At which biaxial strain in the (0001) plane does the density of SiGe3 (P3m1) reach 4.41 g/cm³, within 0.01 g/cm³? Calculations with MACE-MPA-0 in MACE answer this. Runs can only be done at -1.2, 0, +1.2 and +2.4 %.

The search starts at 0 %. The result is 4.50 g/cm³. The current result is too high, and stretching a crystal usually lowers its density. The search therefore continues with +1.2 %, which gives 4.42 g/cm³. That meets the target within the tolerance, so the search finishes with two runs.